We are looking among 10 crystals that contain arsenic for one with an effective hole mass of 0.25 mₑ, to within 0.01 mₑ. Each candidate is calculated separately with WC in Quantum ESPRESSO. The crystal structures were relaxed beforehand with PBE, not with the method used for these values.

For each candidate, the band gap is known from earlier calculations and is given in the following table.

| candidate | band gap (eV) |
|---|---|
| BiAsO4 (Cmcm) | 1.83 |
| Al3AsP2 (Imm2) | 1.37 |
| Al2SbAs (Pmc2_1) | 0.77 |
| MgSiAs2 (Pna2_1) | 1.30 |
| NbAsO4 (Cmcm) | 1.39 |
| Al2SbAs (P-4m2) | 1.03 |
| AlB2AsP2 (P3m1) | 0.45 |
| AlIn2AsP2 (P3m1) | 0.40 |
| Al3Sb2As (Imm2) | 0.94 |
| Al4SbAs2P (Pm) | 0.67 |

For crystals that contain arsenic, earlier results show an effective hole mass that is mostly larger where the band gap is larger. We let this guide which candidate to try.

1. First up is Al2SbAs (P-4m2), with a result of 0.18 mₑ.
2. That is too low, so next we take a crystal with a larger band gap: MgSiAs2, whose band gap is 1.30 eV. It gives 0.26 mₑ.

That is close enough to 0.25 mₑ, and this crystal is the one we were after.